This search covers 11 crystals that contain fluorine. It seeks a minimum direct gap of 10.635 eV (tolerance 0.300 eV) and calculates it with PBE0@PBE in GPAW 26.7.0 for one candidate at a time. The structures used here were relaxed with PBE in advance.

The mean atomic mass of each candidate is already known:

| candidate | mean atomic mass (u) |
|---|---|
| SrF2 (Pnma) | 41.9 |
| SrF2 (fluorite) | 41.9 |
| BaF2 (fluorite) | 58.4 |
| Rb2PtF6 (P-3m1) | 53.3 |
| Rb4PdPtF12 (R-3m) | 48.4 |
| Y4P3F3 (P2/m) | 50.6 |
| Pt3PO4F3 (R3) | 67.0 |
| Ba3PbF8 (Pm-3m) | 64.3 |
| NaYF4 (R-3m) | 31.3 |
| CaF2 (Pnma) | 26.0 |
| BaF2 (Pnma) | 58.4 |

Earlier results show a pattern for crystals that contain fluorine. Those with a higher mean atomic mass mostly have a smaller minimum direct gap, which guides the next pick.

The search starts with SrF2 (fluorite), which gives 9.685 eV. To bring the value up, NaYF4 follows, whose mean atomic mass of 31.3 u is lower. Result: 9.637 eV. Against the rule of thumb, NaYF4 moved the result away from the target, so mean atomic mass alone does not decide. The search continues. To bring the value up, CaF2 follows, whose mean atomic mass of 26.0 u is lower. Result: 10.430 eV. With this result the search is complete: this crystal meets 10.635 eV.